**TiCoSb (half-Heusler): matching a target transverse strain by varying the strain along [110] under uniaxial stress**

The question was at which strain along [110] under uniaxial stress the transverse strain of TiCoSb (half-Heusler) reached 0.534 %, within 0.080 %. We answered it with LDA calculations in SIESTA. The answer had to come from runs at -2.4, -1.2, +1.2 and +2.4 %. Those were the only settings allowed.

The first run was at -1.2 %. It gave 0.353 %. A crystal that is stretched in one direction usually shrinks across it. The value so far was too low, so this fixed the side to search. We ran -2.4 % and obtained 0.769 %. We stopped here. The neighbours -2.4 % and -1.2 % gave results on either side of the target of 0.534 %, but both fell outside the tolerance. The closer was -1.2 %, at 0.353 %. Interpolating linearly between them gave roughly -1.7 %.